Finding the pressure that gives CrTeO6 (P4mm) the right mean nearest-neighbour distance

The question is which pressure gives CrTeO6 (P4mm) a mean nearest-neighbour distance of 1.72 Å, within a tolerance of 0.01 Å. Each step is a calculation with PBEsol, carried out in VASP. Runs are available at 0, 5, 10 and 20 GPa and at no other settings.

At 0 GPa, the opening run comes out at 1.77 Å. It is known that pressure usually brings the atoms closer together. Since the value found so far is too high, the search shifts accordingly to 10 GPa, where the result is 1.74 Å. A straight line through the last two runs reaches the target at about 16.7 GPa. The nearest available setting is 20 GPa, which gives 1.72 Å. That falls inside the tolerance, which brings the search to a close.